# Setting the minimum direct gap of Sc2AlGaO6 (Cm) by strain along [100] under uniaxial stress

Task: find the strain along [100] under uniaxial stress at which the minimum direct gap of Sc2AlGaO6 (Cm) reaches 3.87 eV, within 0.01 eV. Calculations use PBEsol in CP2K 2026.2. We can run at -1.5, -1, -0.5 and 0 % and at no other setting.

At 0 %, the first calculation gives 3.78 eV. The first run used a setting at the end of the range. Its result was too low. Only settings on one side remain. The next run uses -0.5 %. It gives 3.81 eV.

By a straight line through the last two results, the target lies at about -1.50 %. Closest setting: -1.5 %. It gives 3.87 eV. This falls within the tolerance, and the search is done.